Problem: at which biaxial strain in the (010) plane does the volume per atom of Al2GaN3 (Cm) reach 10.98 Å³, to within 0.02 Å³? This is answered by calculations with PBEsol in VASP. The runs are restricted to -1.5, -0.75, 0, +0.75 and +1.5 %, and no other settings are available.

The first run, at 0 %, gives 10.76 Å³. So far the result is too low, and stretching a crystal usually gives it more volume. This points to +0.75 %, where we obtain 10.87 Å³. A straight line through the last two runs reaches the target at about +1.50 %. The nearest available setting is +1.5 %, which gives 10.99 Å³. This falls within the tolerance, which ends the search.